**Tuning the density of NbFeSb (half-Heusler) by pressure**

Calculations with PBEsol, run in VASP 6.6.1, were set up to find the pressure at which the density of NbFeSb (half-Heusler) reached 8.92 g/cm³, give or take 0.03 g/cm³. Only a fixed set of settings was available for the simulations: 0, 3, 6 and 12 GPa.

At 0 GPa, the starting point, the result was 8.80 g/cm³. The value so far was too low. Since pressure raises the density, the next run used 3 GPa, which gave 8.94 g/cm³. With that, the target of 8.92 g/cm³ was met, and the search stopped. An interpolation between the runs put the exact value of 8.92 g/cm³ at about 2.57 GPa.